### Which strain along [1-100] under uniaxial stress gives NiCO3 (R-3c) the desired volume per atom

We ask at which strain along [1-100] under uniaxial stress the volume per atom of NiCO3 (R-3c) reaches 8.78 Å³, within 0.01 Å³. PBEsol calculations in VASP answer this. Calculations are available only at -1, 0, +1 and +2 %.

The search begins at 0 %, with a result of 8.74 Å³.

Because stretching a crystal usually gives it more volume, a result that is too low points to +1 %. That setting gives 8.78 Å³.

This is within the tolerance of the target, so the search stops.